**Finding the strain along [0001] under uniaxial stress that gives Mg3Zn2O5 (R-3m) a target band gap**

I searched for the strain along [0001] under uniaxial stress at which the band gap of Mg3Zn2O5 (R-3m) comes to 2.780 eV, with a tolerance of 0.020 eV, running PBE in SIESTA 5.4.2. Before these calculations, the geometries had already been relaxed with PBEsol. The only settings I can do runs at are -3, -1.5, 0, +1.5 and +3 %.

At 0 % the first calculation gives 2.993 eV. This is above the target, but one run isn't enough to know where to go, so the second run was at +3 %, giving 2.790 eV. This is close enough to 2.780 eV, so no further runs were needed.